Effect of biaxial strain in the (001) plane on the mean nearest-neighbour distance of LaSb (rock salt)

The question is which biaxial strain in the (001) plane brings the mean nearest-neighbour distance of LaSb (rock salt) to 3.13 Å, within 0.01 Å. It is answered with PBEsol in the unnamed plane-wave code. The data set covers -3, -2, -1 and 0 % and no other settings.

The search begins at −2 %, with a result of 3.16 Å.

Because stretching a crystal usually moves its atoms apart, a value that is too high calls for a move to −3 %. The run with −3 % gives 3.13 Å. This is within the tolerance. The search ends here.